The pressure is sought at which Si6Sn5 (C2/c) has a mean nearest-neighbour distance of 2.557 Å (tolerance 0.004 Å). Runs are done with PET-OMat-S in UPET. The available settings are limited to 0, 2, 4, 6 and 8 GPa, and no runs are possible in between.

The initial calculation is made at 0 GPa and returns 2.618 Å. The result so far is too high, and pressure usually brings the atoms closer together. On that basis the search continues with 2 GPa, which returns 2.596 Å.

A straight line through the last two runs reaches the target at about 5.5 GPa. The nearest available setting, 6 GPa, gives 2.559 Å. This agrees with the target within tolerance, which ends the search.

All runs from this section are given below in order of execution.

```
pressure (GPa)  mean nearest-neighbour distance (Å)
0                                             2.618
2                                             2.596
6                                             2.559
```